The aim is to find the biaxial strain in the (0001) plane at which the mean nearest-neighbour distance of ZrHfMo4N6 (P312) reaches 2.176 Å, within 0.001 Å. Calculations with PBEsol in the unnamed plane-wave code are used to answer this. Because the runs were restricted to -1, -0.5, 0, +0.5 and +1 %, intermediate settings are not considered here.

A first calculation is made at 0 % and gives 2.180 Å. It is known that stretching a crystal usually moves its atoms apart. With the current value too high, the search therefore continues at -0.5 %, where the result is 2.176 Å. That value is acceptable, and the search is complete.